# Picking, from crystals that contain antimony, a crystal with a chosen mean nearest-neighbour distance

We are given 11 crystals that contain antimony and need one with a mean nearest-neighbour distance of 2.790 Å, to within 0.020 Å. Candidates are calculated one by one using PBEsol in VASP. The candidates, with their known mean atomic mass, are:

| candidate | mean atomic mass (u) |
|---|---|
| In5Sb3As2 (R3m) | 109 |
| K6NbSbSe8 (R3) | 68 |
| CdSnSb2 (P3m1) | 119 |
| NiSb (rock salt) | 90 |
| Cr2Pt2SnSb (R3m) | 122 |
| In3CuSb2S2 (P-4m2) | 89 |
| In3SbS3 (R3c) | 80 |
| In2AuSb (F-43m) | 137 |
| SrHfSb2 (R-3m) | 127 |
| Al2BiSb (R3m) | 96 |
| GaBSb2 (R3m) | 81 |

Among crystals that contain antimony, earlier results show that the mean nearest-neighbour distance is mostly larger where the mean atomic mass is higher. This rule guides the search.

1. For K6NbSbSe8, the first candidate, the result is 2.758 Å.
2. As the value falls short of the target, the next candidate should have a higher mean atomic mass. This is In3SbS3, at 80 u, which gives 2.620 Å.
3. Contrary to expectation, In3SbS3 takes us further from the target, a sign that mean atomic mass is not all that counts. We continue searching. To bring the value up, the next candidate has a higher mean atomic mass: NiSb (90 u). It returns 2.591 Å.
4. For NiSb, the outcome runs against the tendency, so mean atomic mass does not account for everything. The search goes on. To bring the value up, the next candidate has a higher mean atomic mass: In5Sb3As2 (109 u). It returns 2.720 Å.
5. By a straight line through the two latest results, the target lies near a mean atomic mass of 119 u. Trying CdSnSb2 (119 u) gives 2.786 Å.

That result matches the target of 2.790 Å, and the search stops after five runs.